## Dependence of the minimum direct gap of AlGaPN (P3m1) on thickness of a film with (11-20) faces

At what thickness of a film with (11-20) faces does the minimum direct gap of AlGaPN (P3m1) reach 1.69 eV within 0.02 eV? Runs with r2SCAN in VASP 6.6.1 settle this. Geometries come from a separate, earlier relaxation with PBEsol. Calculations are available only at 3.5, 5.2, 7 and 8.7 Å, so the answer must be chosen from these settings.

A first calculation at 8.7 Å yields 1.14 eV. The opening run, at the outermost setting, returned a value that is too low. The remaining candidates all lie on one side of it, so 7 Å follows, with a result of 1.64 eV.

Moving on in the same direction to 3.5 Å gives 2.89 eV, since the previous step had not gone far enough. The next run is placed at 5.2 Å, between 3.5 Å and 7 Å, whose results lie on either side of the target. It gives 1.70 eV. This agrees with the target of 1.69 eV within the tolerance, so the search ends after four runs.